# Which pressure brings Sc5Al3N8 (R-3m) to the target volume per atom?

The aim is to find the pressure at which Sc5Al3N8 (R-3m) reaches a volume per atom of 9.94 Å³, to within 0.02 Å³. We use PET-MAD-S 1.6 calculations, run in UPET. The workflow supports runs at 0, 4, 8 and 12 GPa and at no other settings.

Our first run is at 12 GPa and gives 9.64 Å³. So far the result is too low. We know that pressure lowers the volume per atom, and that points the search toward 4 GPa. The run with 4 GPa gave 9.95 Å³. With that, the result is within the tolerance and the search is done. To hit 9.94 Å³ exactly, interpolation between the runs points to about 4.26 GPa.